**Mg2SiSnO6 (R3): locating the biaxial strain in the (10-10) plane that yields a chosen volume per atom**

Target for this series: a volume per atom of 10.42 Å³ for Mg2SiSnO6 (R3), within 0.02 Å³, by adjusting the biaxial strain in the (10-10) plane. Calculations are done with MACE-MPA-0+D3(BJ) in MACE. Calculations could be carried out only at the following settings: 0, +0.75, +1.5 and +2.25 %.

At 0 %, the result was 10.11 Å³.

It is known that stretching a crystal usually gives it more volume. As the present value is too low, the search moved to +0.75 %, which gave 10.21 Å³.

A linear estimate from the last two results places the target near +2.32 %. The run at +2.25 %, the closest setting available, gave 10.43 Å³.

The result agrees with the target of 10.42 Å³ within the tolerance, so no further runs are needed. The search took three runs.